The task is to pick, from 12 films that contain bismuth, the one whose minimum direct gap is 1.01 eV within 0.10 eV. We work through the candidates one by one, using PBE in VASP 6.6.1. Here is the mean nearest-neighbour distance for each candidate, as found in earlier calculations.

| candidate | crystal structure | film | mean nearest-neighbour distance (Å) |
|---|---|---|---|
| Ba3BiN(10-10) | P6_3/mmc | 13.5 Å | 2.9051 |
| Bi4Te3(11-20) | R-3m | 8.9 Å | 2.9899 |
| BiSb3Te4S2(010) | Cm | 6.3 Å | 2.7046 |
| ZnBi(010) | Pbca | 4.1 Å | 2.6417 |
| BaCd2BiSb(11-20) | P3m1 | 7.4 Å | 3.0207 |
| Ga3BiAs2(100) | I-4m2 | 8.5 Å | 2.5311 |
| TaBiO4(110) | I4_1/amd | 10.6 Å | 1.9374 |
| Ga4BiSbP2(11-20) | – | 8 Å, Bi at the surface | 2.4457 |
| BiSb(11-20) | R3m | 11.2 Å | 2.9308 |
| Bi2SeO2(101) | I4/mmm | 7.5 Å | 2.3279 |
| Al2InBi2As(010) | Cm | 8.9 Å | 2.6142 |
| Al2GaBiO6(0001) | – | 9 Å, Bi at the surface | 1.9153 |

For films that contain bismuth, earlier results suggest that a larger mean nearest-neighbour distance usually goes with a smaller minimum direct gap. This helps us decide which candidate to try.

First up is BiSb3Te4S2(010), for which we obtain 0.22 eV. Too low. The next candidate should have a smaller mean nearest-neighbour distance, so we take Ga4BiSbP2(11-20), at 2.4457 Å, and get 1.10 eV. After two runs, we have our answer: Ga4BiSbP2(11-20), with 1.10 eV, meets the target of 1.01 eV.